This page follows a search among 10 crystals that contain silicon for a minimum direct gap of 0.55 eV, within 0.10 eV. Each candidate gets its own revPBE calculation in Quantum ESPRESSO. We relax the crystal structures with PBE before these calculations.

The following table gives the mean atomic mass, known in advance, for each candidate.

```
candidate      structure  mean atomic mass (u)
SnSiO4            I4_1md                    35
SiGe                P3m1                    50
SiGe2              I-4m2                    58
Si3Ge3N8             P-6                    30
Li2MgSi2O6           R-3                    17
La2SiGeO7             Cm                    45
Zr2HfSiO8          I-4m2                    43
Si3Pb2C5              C2                    56
K4Na4SiGe3As8         C2                    55
Hf3Si3N8             P-6                    52
```

For crystals that contain silicon, earlier results link a higher mean atomic mass to a smaller minimum direct gap in most cases, and we pick candidates accordingly.

We begin with La2SiGeO7 and obtain a minimum direct gap of 4.48 eV. The result is too high. Next comes SiGe2, whose mean atomic mass is higher at 58 u, and it yields 0.60 eV. The search therefore ends with this crystal as the one we are looking for.